Calculations with PBEsol in GPAW are used to find the share of Ti replaced by Ge at which the lattice parameter c of Ti2N2O (Cmc2_1) comes to 5.424 Å, within 0.010 Å. The runs are limited to 0, 25, 50, 75 and 100 %, and no other settings can be calculated.

A first run was made at 25 %, giving 5.355 Å. The result is too low. Since one run does not show which way to go, a second run was made at 75 %, giving 5.228 Å. The next run was made on the other side, at 0 %, because the last step had gone the wrong way. It gave 5.427 Å. This agrees with the target of 5.424 Å within the tolerance. The search is therefore completed, after three runs. The setting that would give exactly 5.424 Å is estimated at about 1.0 % by interpolation between the runs.